The goal is a lattice parameter c of 12.8188 Å for Rb2NiO2 (I4/mmm), with a tolerance of 0.0200 Å, and the setting we vary is the share of Rb replaced by K. Each run is a PBE calculation in VASP. The set of possible runs is limited to 0, 25, 50, 75 and 100 %.

Starting at 25 %, the result is 13.0787 Å. That's over the target, and a single run doesn't show the direction. So we try 0 %, and that gives 13.1697 Å. A linear estimate from the last two points puts the target near 96 %. So we go to 100 %, the closest available setting, and get 12.8204 Å. So the result falls within the tolerance, and the search is finished after three runs.

The table below gathers the runs we just walked through, listed in the order they were done.

```
share replaced (%)    c (Å)
25                  13.0787
0                   13.1697
100                 12.8204
```